Target volume per atom of CuRh2Se4 (spinel): search over pressure

At which pressure does the volume per atom of CuRh2Se4 (spinel) reach 18.28 Å³, within 0.10 Å³? This is determined by calculations with PBEsol in VASP. No settings other than 0, 5, 10, 15 and 20 GPa were considered in the calculations.

The search is started at 0 GPa, where 19.10 Å³ is obtained.

The next run used 10 GPa, which gave 17.67 Å³. This setting was chosen on the side indicated by physics, since pressure lowers the volume per atom and the preceding value was too high.

The last two runs, joined by a straight line, place the target at about 5.7 GPa. At 5 GPa, the nearest setting available, 18.31 Å³ is obtained.

This value lies within the tolerance, so the search was concluded after three runs.

In the table below, the runs described above are given in chronological order.

```
pressure (GPa)  volume per atom (Å³)
0                              19.10
10                             17.67
5                              18.31
```